Among crystals that contain lutetium, a crystal with the wanted effective hole mass

Goal: find, among 10 crystals that contain lutetium, a crystal whose effective hole mass is 0.467 mₑ give or take 0.030 mₑ. Method: PBE, code: FLEUR, one crystal per run. We did not relax the structures again here. They come from an earlier relaxation with PBEsol.

The following table collects the band gap of the candidates from earlier calculations.

| candidate | structure | band gap (eV) |
|---|---|---|
| KLuS2 | R-3m | 2.2 |
| LuAgS2 | I4_1/amd | 0.7 |
| LuScO3 | P3m1 | 3.6 |
| LuBi2ClO4 | P4/mmm | 1.3 |
| LuYAl2O6 | P4/mmm | 3.0 |
| LaLuO3 | I4/mcm | 2.3 |
| Lu3InN4 | I4/mmm | 0.7 |
| LuScAl2O6 | P-3m1 | 4.0 |
| Lu2Zr2O7 | Fd-3m | 2.3 |
| CsLuF4 | R-3m | 6.4 |

Among crystals that contain lutetium, a larger band gap mostly goes with a larger effective hole mass, according to earlier results. This tells us where to look first. For LuBi2ClO4, the first candidate, the effective hole mass is 0.870 mₑ. The result is above the target. We move to a smaller band gap and pick LuAgS2 (0.7 eV), which gives 0.462 mₑ. That is close enough to 0.467 mₑ, and this crystal is the one we were after.